**Which of the zirconium-doped crystals that contain carbon has the wanted change in volume per atom**

We search among 11 zirconium-doped crystals that contain carbon for one with a change in volume per atom of 1.18 % within 0.07 %, computing one candidate after the other with PBE in VASP. We start from the distance to the site's neighbours of the candidates, which earlier calculations provide and the following table shows.

| candidate | crystal structure | defect | mean distance to neighbours (Å) |
|---|---|---|---|
| TaNbCN | R3m | Zr-doped, cell of 28 atoms | 2.278 |
| TiTaC2 | P4/mmm | Zr-doped, cell of 32 atoms | 2.254 |
| TiNbCN | R3m | Zr-doped, cell of 28 atoms | 2.240 |
| HfTaNbC3 | P-3m1 | Zr-doped, cell of 36 atoms | 2.314 |
| Hf7TiC4N4 | Pmm2 | Zr-doped, cell of 32 atoms | 2.296 |
| Hf2Ta2CN3 | P-6m2 | Zr-doped, cell of 32 atoms | 2.301 |
| Hf3TaC2N2 | R-3m | Zr-doped, cell of 32 atoms | 2.298 |
| HfNbC2 | Pmmm | Zr-doped, +0.8% biaxial strain in the (100) plane, cell of 32 atoms | 2.303 |
| HfTi2C3 | P-3m1 | Zr-doped, cell of 24 atoms | 2.292 |
| TaNbC | P3m1 | Zr-doped, cell of 27 atoms | 2.271 |
| Ti2CN | P4/mmm | Zr-doped, cell of 32 atoms | 2.216 |

Earlier results for zirconium-doped crystals that contain carbon show that those with a larger distance to the site's neighbours mostly have a smaller change in volume per atom. We use this to guide the choice.

The search begins with Zr-doped TiNbCN and obtains 1.94 %. That is too high, so we take a crystal with a larger distance to the site's neighbours: Zr-doped TaNbC, with 2.271 Å. It gives 0.98 %. Fitting a straight line to the last two results places the target at a distance to the site's neighbours of about 2.265 Å. Zr-doped TiTaC2, at 2.254 Å, is the closest of those left, and its result is 1.10 %. The search uses three runs in total. Its results and its guiding rule narrow the distance to the site's neighbours down to the range between 2.240 Å and 2.254 Å. The list of untried candidates contains nothing in that range, so we end the search with Zr-doped TiTaC2 as the closest case, at 1.10 %.